Screening films with (100) faces that contain carbon for a wanted electron affinity

The question is which of 9 films with (100) faces that contain carbon reaches an electron affinity of 4.238 eV, to within 0.080 eV. Each candidate is calculated in turn using PBE in GPAW.

The band gap of each candidate is known from earlier calculations and is listed in the table below.

```
candidate	crystal structure	film	band gap (eV)
Si2PbC3(100)	Imm2	9.8 Å	0.19
Cs2SeC2SN2(100)	–	8 Å, Se at the surface	3.78
Si3GeC2(100)	Imm2	6.5 Å	0.37
Si2CN4(100)	Aea2	13.8 Å	3.75
Si2GeC(100)	Pmn2_1	12.4 Å	0.25
CaPbB4C4(100)	I422	8.1 Å	0.49
Si2C(100)	Imm2	9.7 Å	0.53
CO2(100)	P4_12_12	4.1 Å	4.79
Si2SnC3(100)	Imm2	6.5 Å	0.44
```

The next candidate was chosen using a trend from earlier results for films with (100) faces that contain carbon: a larger band gap mostly goes with a smaller electron affinity.

Si2PbC3(100) is calculated first, with a result of 4.845 eV.

The value lies above the target. The next candidate, Si2C(100), has a larger band gap of 0.53 eV and gives 4.831 eV.

The result is above the target, so we choose a crystal with a larger band gap, namely Si2CN4(100) (3.75 eV). It gives 2.830 eV.

To reach the target of 4.238 eV, the search rule and the values obtained so far call for a band gap in the range 0.53 eV to 3.75 eV. The untried candidates all lie outside this range, and for this reason no further runs were made. The best result remains that of Si2C(100), 4.831 eV.